One at a time, 8 crystals of space group Pbcn are calculated with PBEsol in VASP 6.6.1 until one has a transverse speed of sound of 7.210 km/s, within 0.100 km/s.

The candidates and their known mean atomic mass are as follows:

```
candidate  mean atomic mass (u)
MgF2                      20.77
PbO2                      79.73
CaCl2                     36.99
ZnF2                      34.46
NbAlO4                    30.65
SiO2                      20.03
TiO2                      26.62
SnO2                      50.24
```

Among crystals of space group Pbcn, a higher mean atomic mass mostly goes with lower values of transverse speed of sound, according to earlier results. The search uses this.

The search starts with CaCl2: 2.143 km/s. The value is too low, so MgF2 is tried next for its lower mean atomic mass of 20.77 u. It gives 3.915 km/s. Too low. Moving to a lower mean atomic mass, the next candidate is SiO2 (20.03 u), which yields 7.179 km/s. This crystal is the one looked for, found after three runs.